# The volume per atom of PbGeO3 (cubic perovskite) as a function of strain along [001] under uniaxial stress, with a search for a target value

At which strain along [001] under uniaxial stress does the volume per atom of PbGeO3 (cubic perovskite) reach 11.40 Å³, within 0.01 Å³? I answer this with PBEsol calculations in GPAW. Only the settings -2, -1, 0, +1 and +2 % can be calculated here.

The run at 0 % comes first and gives 11.36 Å³.

The value so far is too low. Since stretching a crystal usually gives it more volume, I moved to +1 %, which gave 11.41 Å³. This is within the tolerance, so I stopped after two runs.